Search over pressure for a target density in WO3 (ReO3 type)

At what pressure does the density of WO3 (ReO3 type) come to 7.408 g/cm³, within 0.050 g/cm³? To answer this, we carried out HSE06 calculations with VASP. The setting can take only the values 0, 5, 10 and 20 GPa, and no other values were available for the calculations.

The first run, at 10 GPa, gives 7.321 g/cm³. Our value is too low. We know that pressure raises the density, so the next setting to try is 20 GPa, and it yields 7.546 g/cm³. No available setting meets the tolerance. The results for 10 GPa and 20 GPa, which are neighbours, bracket the target of 7.408 g/cm³, and of the two, 10 GPa comes closest with 7.321 g/cm³. Linear interpolation puts the target at about 13.9 GPa.